Target: band gap of Si2CN4 (Aea2) at 5.756 eV ± 0.010 eV. Variable: thickness of a film with (100) faces. Method PBE0@PBE, program GPAW 26.7.0. Before the runs, all structures had been relaxed with PBE. Runs are available only at 5.5, 8.3, 11.1 and 13.8 Å.

The first calculation, at 11.1 Å, gives 5.866 eV.

Too high. One run does not show the direction, so a second run at 8.3 Å: 5.761 eV. That meets the tolerance. No further runs needed.